**Tuning the volume per atom of VO2 (rutile) by strain along [001] under uniaxial stress**

We searched for the strain along [001] under uniaxial stress that brought the volume per atom of VO2 (rutile) to 9.81 Å³, to within 0.01 Å³, using PBE calculations in Quantum ESPRESSO 7.5. Only a fixed set of settings was available for the simulations: -3.6, -2.4, -1.2 and 0 %.

Starting at 0 %, the calculation returned 9.95 Å³. With the current value too high, the search drew on a basic fact: stretching a crystal usually gives it more volume. Following it, the next run was made at -2.4 % and gave 9.85 Å³. A linear estimate from the last two runs put the target near -3.4 %, so the run was made at -3.6 %, the closest setting available. It gave 9.79 Å³. The search ended without a match. Between -3.6 % and -2.4 %, adjacent in the list of settings, the result passed through 9.81 Å³, but neither run was close enough. The nearer result belonged to -3.6 %, at 9.79 Å³. Drawing a straight line between the two suggested the target would be reached at roughly -3.2 %.